I search 11 crystals that contain oxygen for a volume per atom of 9.91 Å³, within 0.20 Å³. Each candidate gets its own PBEsol calculation in VASP 6.6.1. Here is the known mean atomic mass of every candidate.

```
candidate            mean atomic mass (u)
ZrHf2O6 (C222)                       60.5
Sr2CaTa3O9 (P4/mmm)                  60.1
VCdBiO6 (P-1)                        52.0
CaSiSnO5 (C2/c)                      33.4
Ca3ZnO4 (Pm-3m)                      31.2
Li2TiMoO6 (R3)                       25.4
MoO2 (Fd-3m)                         42.6
MgTi4CdO8 (F-43m)                    32.6
Zn3SiO (Imma)                        48.0
BaSrRu2O6 (Imm2)                     52.3
Ba2TaPbO6 (P4/mmm)                   75.9
```

Among crystals that contain oxygen, a higher mean atomic mass mostly goes with a larger volume per atom, according to earlier results. That guides which candidate I try.

Zn3SiO goes first, at 14.56 Å³.

Since the result lies above the target, I pick MgTi4CdO8, whose mean atomic mass is lower at 32.6 u. It gives 11.25 Å³.

From the last two results, a straight line gives about 26.4 u for the mean atomic mass. I take Li2TiMoO6 (25.4 u), the nearest candidate left, and get 9.97 Å³.

That is within the tolerance, so this is the crystal the search was for.